# Adjusting the biaxial strain in the (010) plane to reach a set strain normal to the plane in Fe2WMoO8 (P2)

The aim was to find the biaxial strain in the (010) plane for which Fe2WMoO8 (P2) has a strain normal to the plane of -1.45 %, to a tolerance of 0.20 %. Calculations were carried out with PBE in VASP 6.6.1. Runs are available at -1.6, -0.8, +0.8 and +1.6 % and at no other settings.

The first run was performed at +0.8 % and gave -0.79 %.

The next setting, +1.6 %, was selected on physical grounds: the value so far was too high, and a crystal that is stretched in a plane usually gets thinner across it. This run gave -1.54 %.

The result is within the tolerance, and no further runs were needed. In total the search took two runs.

By interpolation, the precise value of -1.45 % corresponds to about +1.504 %.